Here the goal is a mean nearest-neighbour distance of 2.586 Å, to within 0.030 Å, and the candidates are 13 crystals that contain tantalum. Using LDA in VASP 6.6.1, we calculate them one at a time. The mean atomic mass of every candidate is already known:

| candidate | structure | mean atomic mass (u) |
|---|---|---|
| TaV2W3 | Cmmm | 139 |
| SrCaTa2O6 | Imm2 | 59 |
| Ta2SiGe | Cmmm | 116 |
| TiTaCN | R3m | 64 |
| Rb2TaNbO6 | P4/mmm | 54 |
| TaWMoP3 | P3m1 | 92 |
| Ta2CuRu | I4/mmm | 132 |
| LuYTa2O8 | C2 | 63 |
| TaNbCu2O6 | R32 | 50 |
| Ta3Ge | Cu3Au type | 154 |
| TaAlO4 | Pc | 45 |
| Ta2NbVN4 | P3m1 | 70 |
| TaVSe5 | Pmma | 90 |

The choice is guided by a pattern seen earlier in crystals that contain tantalum. Those whose mean atomic mass is higher mostly have a larger mean nearest-neighbour distance.

First up is LuYTa2O8, and its mean nearest-neighbour distance is 1.955 Å. The value lies below the target. A crystal with a higher mean atomic mass should help, so Ta2CuRu (132 u) is next, giving 2.729 Å. The last two results, joined by a straight line, reach the target at a mean atomic mass of about 119 u. Among the remaining crystals, Ta2SiGe is nearest with 116 u, giving 2.568 Å. This crystal fits the target of 2.586 Å, and the search ends here.